The question here is at which strain along [010] under uniaxial stress the density of Cd3HgTe4 (Pm) reaches 5.851 g/cm³, within 0.005 g/cm³. Calculations with optB88-vdW in CP2K are used to answer it. Calculations are available only at the following settings: -3, -1.5, 0, +1.5 and +3 %.

Starting at 0 %, the result is 5.874 g/cm³. The value so far is too high. Since stretching a crystal usually lowers its density, the next setting to try is +3 %, which gives 5.833 g/cm³. A linear estimate from the last two points puts the target near +1.7 %, so we run at +1.5 %, the closest setting, and obtain 5.853 g/cm³. This is within the tolerance, so +1.5 %, with 5.853 g/cm³, answers the question after three runs.